The target is a mean nearest-neighbour distance of 2.6503 Å for RhTe2 (CdI2 type), with a tolerance of 0.0020 Å. We vary the biaxial strain in the (0001) plane and compute each setting with PBEsol in VASP. We restrict the calculations to the settings -2.4, -1.2, 0, +1.2 and +2.4 %, since the setup admits no others.

Starting at 0 %, we find 2.6348 Å. So far the value is too low. We know that stretching a crystal usually moves its atoms apart. The next run therefore uses +2.4 % and returns 2.6510 Å. That meets the tolerance, so no further run is needed.